# Finding the pressure at which CuAgO4 (Amm2) reaches a chosen lattice parameter c

For CuAgO4 (Amm2), we look for the pressure that brings the lattice parameter c to 9.6378 Å, allowing a tolerance of 0.0200 Å. Each run is a calculation with PET-MAD-S 1.6 in UPET 0.3.1. We should keep in mind that runs can only be made at the following settings: 0, 2.5, 5 and 7.5 GPa.

We begin at 0 GPa and obtain 10.0849 Å.

The value so far is too high. Since pressure usually shortens the lattice parameters, the next setting should lie on the side this indicates, and so we take 5 GPa, which gives 9.7625 Å.

A linear estimate from the last two runs puts the target at roughly 6.9 GPa. The nearest setting is 7.5 GPa, which gives 9.6517 Å.

The result is close enough to the target of 9.6378 Å, and no further runs are needed.